**Adjustment of strain along [110] under uniaxial stress to reach a chosen band gap for GeO2 (rutile)**

The aim is to find the strain along [110] under uniaxial stress that brings the band gap of GeO2 (rutile) to 1.465 eV within 0.010 eV, using PBEsol calculations performed in the unnamed code. The available runs are restricted to the settings -2, -1, 0, +1 and +2 %.

Starting at 0 %, the calculation returns 1.566 eV. As the value is too high and its dependence on the setting is not yet known, the next run is placed at +2 %. It gives 1.469 eV. This lies within the tolerance, and the search is complete after two runs.